NiCuS2 (P3m1): lattice parameter a against share of S replaced by Se

Goal: the share of S replaced by Se where NiCuS2 (P3m1)'s lattice parameter a comes to 3.7909 Å, within 0.0090 Å. Calculations are done with r2SCAN in the unnamed plane-wave code. The available settings are 0, 16.7, 50, 83.3 and 100 %, and no others.

At 16.7 %, the first run gives 3.6531 Å.

This is too low. One run does not show which way to go. So a second run is made at 0 %. It gives 3.6223 Å.

That step went the wrong way. A run at 83.3 %, on the other side, gives 3.7606 Å.

The value moved toward the target but did not reach it. A run further on, at 100 %, gives 3.7943 Å.

This meets the target 3.7909 Å. No further runs are needed.

To hit 3.7909 Å exactly, interpolation suggests a setting of about 98.3 %.

For reference, the table below shows each run in turn.

```
share replaced (%),a (Å)
16.7,3.6531
0,3.6223
83.3,3.7606
100,3.7943
```